Aim: find the biaxial strain in the (0001) plane at which Zn3TeS2 (P3m1) has a minimum direct gap of 1.209 eV, within 0.010 eV, using HSEsol in VASP 6.6.1. Before these calculations, the crystal structures had been relaxed with LDA. Runs are possible only at -2, -1, 0, +1 and +2 %.

Starting at 0 % gives 1.260 eV. This is above the target. With a single run the direction is unclear, so +2 % is tried next: 1.339 eV. A straight line through the last two runs reaches the target at about −1.3 %. The nearest available setting, −1 %, gives 1.208 eV. This is within tolerance of the target, so the search ends.